Target: a Fermi velocity of 6.37 ×10⁵ m/s, within 0.20 ×10⁵ m/s. Candidates: 12 crystals of the WC type. Each is calculated in turn with r2SCAN+rVV10 in VASP 6.6.1.

From earlier calculations, the mean nearest-neighbour distance is known for every candidate:

| candidate | mean nearest-neighbour distance (Å) |
|---|---|
| NiMo | 2.6304 |
| CoCu | 2.4670 |
| MoP | 2.4497 |
| VSe | 2.5043 |
| BN | 1.8069 |
| WN | 2.1872 |
| MoN | 2.1785 |
| BP | 2.1793 |
| CoPd | 2.6128 |
| TiCo | 2.4891 |
| IrRu | 2.6709 |
| AlCo | 2.4524 |

Earlier results for crystals of the WC type suggest that a larger mean nearest-neighbour distance usually comes with a lower Fermi velocity. The search uses this.

The first candidate is AlCo, with a Fermi velocity of 5.32 ×10⁵ m/s. Below the target. MoP has a smaller mean nearest-neighbour distance, 2.4497 Å, and gives 6.47 ×10⁵ m/s. This is the crystal that was looked for, so the search ends.